In this exercise, the biaxial strain in its plane is varied until the film height of NbMoS4 (single layer) lies within 0.004 Å of 3.080 Å. The film height is calculated with PBE in VASP. The settings that can be run are -2, -1, 0, +1 and +2 %, and nothing in between.

Starting at 0 %, the result is 3.126 Å. With the result above the target and only one run done, the direction is unclear. A run at +1 % gives 3.104 Å.

Drawing a straight line through the last two results gives an estimate of about +2.1 %. We run at +2 %, the nearest available setting, and get 3.081 Å. Since this is within the tolerance, no further runs are needed. In total the search took three runs.